Sought is the one among 11 crystals of space group I4/mmm whose maximum zone-centre phonon frequency without LO shift equals 313 cm⁻¹ within 8 cm⁻¹. Each candidate is calculated in turn with HSE06 using the unnamed plane-wave code.

The following table lists the known mean atomic mass of every candidate.

| candidate | mean atomic mass (u) |
|---|---|
| V2Ga | 57.2 |
| Ag3Pd | 107.5 |
| NbAl5Ni2 | 43.2 |
| Pt2Mo | 162.0 |
| Zr3Ag | 95.4 |
| Ti2TaW5 | 149.5 |
| NbGe2 | 79.4 |
| Au3Pd | 174.3 |
| Cu3Pd | 74.3 |
| Sr2SiO4 | 38.2 |
| MnCo5Ni2 | 58.4 |

In earlier results for crystals of space group I4/mmm, those with a higher mean atomic mass were mostly the ones with a lower maximum zone-centre phonon frequency without LO shift. This is used to pick the next candidate.

First comes Sr2SiO4, whose maximum zone-centre phonon frequency without LO shift comes out as 627 cm⁻¹.

With the value above the target, Pt2Mo is tried next for its higher mean atomic mass of 162.0 u. The result is 177 cm⁻¹.

For Ag3Pd, chosen for its lower mean atomic mass of 107.5 u after a result that was too low, the calculation gives 175 cm⁻¹.

Contrary to the rule of thumb, the result for Ag3Pd is further from the target. The mean atomic mass alone does not settle the matter, and the search proceeds. Since the result is too low, the next candidate has a lower mean atomic mass. MnCo5Ni2, with 58.4 u, gives 315 cm⁻¹.

The target of 313 cm⁻¹ is met within the tolerance by this crystal, and no further candidates are needed.